## Picking out one of the crystals that contain lead by its effective electron mass

Which of these 14 crystals that contain lead has an effective electron mass of 0.36 mₑ, within 0.02 mₑ? We find out by calculating effective electron mass for one candidate after another with PBEsol in Quantum ESPRESSO 7.5.

From earlier calculations we already know the band gap for every candidate. The table lists them.

\begin{tabular}{lr}
\hline
candidate & band gap (eV) \\
\hline
Ge2Pb3Te5 (R-3m) & 0.4 \\
CaPb2O5 (C2/c) & 0.4 \\
BaTiSnPbO6 (I-4) & 2.9 \\
CaPbF4 (P2\_1/m) & 4.8 \\
Ti2SnPb3O9 (Pmm2) & 2.0 \\
PbSbAsO6 (P-31c) & 2.0 \\
Hf2SiPbO8 (I-4m2) & 2.1 \\
CdPbS2 (P-4m2) & 1.0 \\
LaPb2PO6 (Fm-3m) & 2.0 \\
ZrGePb2N4 (Cm) & 1.7 \\
MgPbTeSe (P3m1) & 0.9 \\
Si2PbN4 (P2\_1/m) & 0.9 \\
Ba2WPbO6 (I4/m) & 2.0 \\
SrHfTiPbO6 (Pmmm) & 2.3 \\
\hline
\end{tabular}

Looking at earlier results for crystals that contain lead, we see that a larger band gap usually comes with a larger effective electron mass. That tells us where to look.

Our first calculation is for Ba2WPbO6, and it gives 0.66 mₑ. Since the result is above the target, we pick Ge2Pb3Te5 with its smaller band gap of 0.4 eV. That gives 0.10 mₑ. The linear estimate from the last two results says band gap should be about 1.1 eV. We take CdPbS2, with 1.0 eV, the closest left, and get 0.35 mₑ. This crystal fits, and the search ends after three runs.